For Hf5CN4 (R-3m), the question is which strain along [1-100] under uniaxial stress gives a uniaxial stress of -2.9 GPa, within 0.6 GPa. Calculations with PBE, run in VASP, are used to answer it. The runs were limited to -1.5, -0.75, +0.75 and +1.5 %, and any answer has to be chosen from among these settings.

At -1.5 %, the starting point, the result is -5.8 GPa. Because more stretching needs more tensile stress, a result that is too low tells us which side to search on. The next run uses -0.75 % and gives -2.8 GPa. Since this lies within the tolerance, the search is finished. An interpolation between the runs puts the exact value of -2.9 GPa at about -0.775 %.